## Which strain along [0001] under uniaxial stress gives K2GeF6 (P-3m1) the wanted uniaxial stress

For K2GeF6 (P-3m1), we look for the strain along [0001] under uniaxial stress at which the uniaxial stress equals 0.53 GPa to within 0.05 GPa. Each run uses r2SCAN in VASP. We can run the calculation at -1, -0.5, +0.5 and +1 %, but not at any other setting.

We start at −1 % and obtain −0.55 GPa.

The value so far is too low. Since more stretching needs more tensile stress, the next run moves to +0.5 %. It gives 0.25 GPa.

A straight line through the last two runs reaches the target at about +1.02 %. The nearest available setting is +1 %, which gives 0.50 GPa.

That meets the target of 0.53 GPa within the tolerance. The search ends after three runs.